### Biaxial strain in the (100) plane as a control parameter for the density of Mg3BN3 (P4/mmm)

The biaxial strain in the (100) plane at which the density of Mg3BN3 (P4/mmm) reaches 2.72 g/cm³, within 0.01 g/cm³, was determined from SOGGA11 calculations performed with VASP 6.6.1. Only the settings -0.75, 0, +0.75 and +1.5 % could be sampled in the calculations.

At 0 %, a value of 2.79 g/cm³ was obtained. The value obtained so far was too high. Since stretching a crystal usually lowers its density, the search moved to +1.5 %, which gave 2.72 g/cm³. The deviation from the target of 2.72 g/cm³ is smaller than the tolerance, and the search was stopped at this point.